Which strain along [010] under uniaxial stress gives LiYO2 (P2_1/c) a mean nearest-neighbour distance of 1.988 Å within 0.002 Å? Runs with PBEsol in Quantum ESPRESSO answer this. Only the settings -3.6, -2.4, -1.2 and 0 % are available for runs.

At −1.2 % the value is 1.976 Å. The value so far is too low. Since stretching a crystal usually moves its atoms apart, the next setting is 0 %, which gives 1.988 Å. The search is complete after two runs, as this result lies within tolerance.